**Tuning the volume per atom of GaInS2 (P-6m2) by biaxial strain in the (0001) plane**

Calculations with PBE+D3(BJ) in VASP 6.6.1 are used to find the biaxial strain in the (0001) plane that gives GaInS2 (P-6m2) a volume per atom of 23.816 Å³, with a tolerance of 0.050 Å³. Runs are available at -1, 0, +1 and +2 % and at no intermediate or further settings.

At +2 %, the first calculation gives 24.484 Å³.

So far the result is too high. From physics, stretching a crystal usually gives it more volume. Accordingly, 0 % was run next, and it gave 23.824 Å³.

Since this is close enough to 23.816 Å³, the search is complete.